## The share of Ca replaced by Sr that gives Ca2ZnN2 (I4/mmm) a chosen lattice parameter a

The question here is at which share of Ca replaced by Sr the lattice parameter a of Ca2ZnN2 (I4/mmm) reaches 3.838 Å, within 0.010 Å. It is answered with MACE-MPA-0 calculations in MACE 0.3.16. Calculations for this entry are available only at 0, 25, 50, 75 and 100 %.

At 25 %, the starting point, the calculation yields 3.664 Å. Since the result is too low and one run cannot indicate the direction, 0 % is tried next, with the result 3.579 Å. A straight line through the last two runs reaches the target at about 76 %. The nearest available setting is 75 %, which gives 3.815 Å. The direction is right but the distance too short. At 100 %, further along, the value comes out at 3.876 Å. Between the neighbouring settings 75 % and 100 % the result passes the target of 3.838 Å, but neither of them lands within the tolerance. The best available is 75 %, which gives 3.815 Å, and a straight line drawn between the two results meets the target at about 84 %.